Sr3Hf2O7 (I4/mmm): band gap controlled by biaxial strain in the (001) plane

We look for the biaxial strain in the (001) plane that brings the band gap of Sr3Hf2O7 (I4/mmm) to 4.462 eV, within 0.020 eV, using r2SCAN calculations in the unnamed code. The accessible settings are limited to -1.6, -0.8, 0, +0.8 and +1.6 %.

First run: 0 %, giving 4.279 eV. The result falls short of the target. A second run, at +1.6 %, shows the direction and gives 4.114 eV. A linear estimate from the last two runs gives about −1.77 %. The next run uses the nearest setting, −1.6 %, and gives 4.459 eV. This lies within the tolerance of the target, so no further run is needed. Total: three runs.